## Identifying a crystal with a prescribed band gap among crystals of three elements

The goal was to identify which of 13 crystals of three elements has a band gap of 2.475 eV to within 0.100 eV. For this purpose, the band gap was calculated with r2SCAN+rVV10 in the unnamed code, one candidate after another.

The candidates and their mean nearest-neighbour distance, taken from earlier calculations, are summarised in the following table.

```
candidate	mean nearest-neighbour distance (Å)
MgMn2O8 (P-3m1)	1.6298
B4AsN3 (P-43m)	1.6895
SrTi3O6 (P4/mmm)	2.0709
BiSbSe3 (R3m)	2.8606
ZrTiO4 (Pmma)	1.9811
ZrHf2Se6 (P-3m1)	2.6763
V2GaC (R-3m)	2.1804
B6AsN5 (R32)	1.5073
GaBO3 (R-3c)	1.4981
CrIn2F4 (I4/mmm)	2.2224
Ge7SnS8 (Cm)	2.4345
ZrWGe2 (P-6m2)	2.5654
Al3Co4Si (R3)	2.3099
```

The choice of candidates was guided by earlier results for crystals of three elements, in which a larger mean nearest-neighbour distance mostly goes together with a smaller band gap.

The search started with BiSbSe3, whose band gap comes out as 0.363 eV. The value falls short of the target, and we therefore selected CrIn2F4, whose mean nearest-neighbour distance of 2.2224 Å is smaller. Its calculation gives 0.000 eV. Contrary to the rule of thumb, the result for CrIn2F4 moved away from the target, indicating that the mean nearest-neighbour distance is not the sole factor, and the search continued with the remaining candidates. As the value lies below the target, the search continued with GaBO3, which has a smaller mean nearest-neighbour distance of 1.4981 Å and gives 5.104 eV. A straight line through the last two results puts the target at a mean nearest-neighbour distance of about 1.8712 Å. Of those left, ZrTiO4 comes nearest (1.9811 Å), and it gives 2.438 eV. This crystal is therefore the one sought, and the search ended after four runs.